### A crystal of the required minimum direct gap among crystals of space group P3m1

Out of 12 crystals of space group P3m1, the aim was to find one with a minimum direct gap of 1.6 eV, allowing 0.1 eV. Candidates were calculated one after another with PBEsol in GPAW. From earlier calculations, the volume per atom was available for all candidates, as shown here.

```
candidate    volume per atom (Å³)
SiC2                        8.903
ZnCd3Se4                   26.564
NaLi5P2                    16.082
Ag2BrCl                    27.235
InBSbP                     21.350
LaAlO3                     13.054
LaZnAgAs2                  22.001
AlBAsN                     12.382
ZnBeHgS3                   19.365
LuZnAgP2                   18.137
Zn2Cd2Te3Se                29.336
TiSi3O8                    18.981
```

Earlier data on crystals of space group P3m1 showed a larger volume per atom mostly paired with a smaller minimum direct gap. The next candidate was chosen with this in mind.

1. A first run was made for LaZnAgAs2, giving 0.2 eV.
2. The value lay below the target, so the search moved to a smaller volume per atom. For NaLi5P2, with 16.082 Å³, the calculation gave 1.6 eV.

This crystal fell within the tolerance, so the search was complete after two runs.